We want the lattice parameter b of Zn2Ge2AsP3 (C2) to equal 5.462 Å, within 0.006 Å. The setting we vary is the pressure. Each run is an r2SCAN calculation in VASP. Only the following settings can be chosen for a run: 0, 1.5, 3, 4.5 and 6 GPa.

First we try 0 GPa. We obtain 5.492 Å. The current value is too high. Here the physics helps, since pressure usually shortens the lattice parameters. The next setting is therefore 3 GPa. It gives 5.428 Å. From the last two runs, a linear estimate gives about 1.4 GPa. The nearest available setting is 1.5 GPa. It yields 5.459 Å. We have hit the target within the tolerance. The search is over.

Let us gather all the runs in one place. The table below shows them in the order they were made.

| pressure (GPa) | b (Å) |
|---|---|
| 0 | 5.492 |
| 3 | 5.428 |
| 1.5 | 5.459 |